This study searches for the pressure that brings the lattice parameter b of Ge6TeSe5 (C2/m) to 4.0041 Å, to within 0.0020 Å, using PET-OMat-S calculations in UPET 0.3.1. Only the settings 0, 0.5, 1 and 2 GPa were available for the runs.

The first run, at 0 GPa, gives 4.0127 Å.

At this point the result is too high. It is known that pressure usually shortens the lattice parameters. This points the search toward 0.5 GPa, where the value is 4.0049 Å.

Since this falls within the tolerance, the search is finished.